Using vdW-DF2 in SIESTA 5.4.2, I search for the biaxial strain in the (001) plane that gives WSnO5 (Pmn2_1) a band gap of 0.668 eV, with a tolerance of 0.020 eV. Before these calculations, I relaxed the crystal structures with PBE. Only the following settings can be used for a run: -3, -2, -1 and 0 %.

My first run is at 0 % and gives 0.864 eV. Because the first run, at the end of the range, gave a value that was too high, I could only move in one direction. I chose -1 % and obtained 0.785 eV.

The change helped but not enough. Going on to -2 %, I get 0.679 eV. The search is complete after three runs, as the result falls within the tolerance.